**The ionisation energy of films that contain phosphorus and selection of a candidate with the target value**

For a set of 10 films that contain phosphorus, a candidate with an ionisation energy of 5.08 eV, within 0.04 eV, was sought. The calculations were performed with CP2K and LDA, one candidate at a time. Prior to these calculations, all structures were relaxed at the r2SCAN level.

For each candidate, the band gap obtained in earlier calculations is summarized in the table below.

```
candidate,crystal structure,film,band gap (eV)
Ga2InP3(110),Cmc2_1,11.6 Å,1.447
In5Sb3P2(100),Imm2,6.6 Å,0.373
GaAlP2(11-20),P3m1,9.6 Å,1.638
Al2InP3(100),Imm2,7.9 Å,1.447
In3SbAsP(010),Cm,6.5 Å,0.417
AlInP2(100),P-4m2,10.0 Å,0.882
Ga5As2P3(100),C2,17.5 Å,1.004
Ga2In3P5(100),C2,9.0 Å,1.053
AlGa3PN3(010),Cm,8.3 Å,1.194
In3P2N(11-20),P3m1,3.9 Å,1.552
```

For films that contain phosphorus, earlier results indicate that the ionisation energy is mostly higher when the band gap is larger. This relation was applied in selecting the candidates.

The search was started with GaAlP2(11-20), giving 5.74 eV.

Since the value exceeded the target, AlInP2(100), with a smaller band gap of 0.882 eV, was calculated next, yielding 5.45 eV.

A crystal with a smaller band gap was required, since the result was too high. For In3SbAsP(010), with 0.417 eV, the calculation yielded 5.06 eV.

This crystal is therefore the one that was sought, and the search was ended.